The aim is to find the biaxial strain in the (010) plane at which the maximum atomic spin moment of Fe5Co3B4 (Cm) equals 1.628 μB to within 0.007 μB. Calculations were performed with LDA in VASP. Calculations are available only at -2.4, -1.6, -0.8 and 0 %.

At −2.4 %, the first calculation yields 1.543 μB. An end setting was used first and its value is too low. Only one side is left to search, and −1.6 % comes next, with 1.572 μB. From a straight line through the previous two runs, the target is expected at about −0.06 %. The next run was therefore made at 0 % and gives 1.646 μB. The target is bracketed by the runs at −1.6 % and 0 %. A run at −0.8 %, between them, yields 1.611 μB. The search ends without a setting within the tolerance. The target of 1.628 μB falls between the results at −0.8 % and 0 %, which are neighbours. Of these, −0.8 % comes closest with 1.611 μB. A linear estimate puts the target at about −0.41 %.

All runs are summarized in the table below, in the sequence in which they were carried out.

| strain (%) | max. spin moment of an atom (μB) |
|---|---|
| −2.4 | 1.543 |
| −1.6 | 1.572 |
| 0 | 1.646 |
| −0.8 | 1.611 |